## The ionisation energy of sheets that contain iodine: a targeted screening

The ionisation energy of 11 sheets that contain iodine is to be calculated with LDA in VASP 6.6.1, one candidate at a time, until one meets 6.33 eV within 0.05 eV.

The candidates and their band gaps, known from earlier calculations, are listed below.

```
candidate,form,band gap (eV)
Cd2I2BrCl,single layer,2.332
HgI2,single layer,1.878
NbSI2,single layer,0.422
PbI2,single layer,2.369
MgI2,single layer,3.506
ZrHfP2I2,single layer,0.846
Mg4IBr7,single layer,4.298
PbIBr,single layer,2.225
NbSeI2,single layer,0.559
Mg4I3Br5,single layer,3.812
CdI2,3 layers,2.097
```

Among sheets that contain iodine, a larger band gap has mostly gone with a higher ionisation energy in earlier results, which helped direct the search.

The first candidate is Cd2I2BrCl, whose ionisation energy comes out as 6.39 eV. Since the result lies above the target, we turn to a crystal with a smaller band gap, namely PbIBr (2.225 eV), which yields 6.53 eV. The result for PbIBr moved away from the target, against the rule of thumb, so the band gap is not all that counts. The search continues. To bring the result down, we choose a crystal with a smaller band gap, HgI2 at 1.878 eV, which gives 6.19 eV. A straight line through the last two results puts the target at a band gap of about 2.021 eV. Of the remaining candidates, CdI2 comes closest (2.097 eV), and it gives 6.31 eV. That places it within the tolerance, and the search concludes after four runs.